Young's modulus of BN (zinc blende) as a function of share of N replaced by As

Which share of N replaced by As gives BN (zinc blende) a Young's modulus of 302.0 GPa, within 20.0 GPa? Runs with PBEsol in Quantum ESPRESSO 7.5 settle it. Runs are possible only at the following settings: 0, 25, 50, 75 and 100 %.

At 50 % the result is 409.8 GPa.

The value is above the target. With one run the direction is unknown, so a second run follows at 100 %. It gives 294.7 GPa.

This is within the tolerance of the target, so the search ends.

Interpolation puts the exact value of 302.0 GPa at about 96.8 %.